The target is a Young's modulus of 158.6 GPa, within 10.0 GPa, among 16 crystals that contain nitrogen. The Young's modulus is obtained for one candidate at a time from MACE-MPA-0 calculations in MACE.

Values of the formation energy, known from earlier calculations, are tabulated below for all candidates.

```
candidate           formation energy (eV/atom)
ScHf4N5 (I4/m)                          -1.886
Zr3RuN4 (I4/mmm)                        -1.232
TaNb5N6 (P3m1)                          -0.784
TiCrMoN3 (P3m1)                         -0.822
NbCrN2 (P3m1)                           -0.631
TaCr4CN4 (P3m1)                         -0.409
Zr3Si3N8 (Imm2)                         -1.031
ZrTi5N6 (C2/m)                          -1.735
ZrTi4N5 (R-3m)                          -1.744
Si3Sn3N8 (Pm)                           -0.379
Zr2SiN4 (spinel)                        -1.194
YSc3In2N6 (Pmmm)                        -1.124
MoSiN2 (R-3m)                           -0.361
Li5HfAs2N (P4/mmm)                      -0.789
Sc4Al3N7 (Immm)                         -1.575
Sc5In2N7 (R-3m)                         -1.301
```

Among crystals that contain nitrogen, a higher formation energy has mostly gone with a lower Young's modulus in earlier results, and the search makes use of this. A first calculation for ZrTi5N6 yields 360.4 GPa. As the value exceeds the target, the next candidate is chosen with a higher formation energy. This is NbCrN2 (-0.631 eV/atom), which yields 156.4 GPa. Having reached the target after two runs, the search ends with this crystal.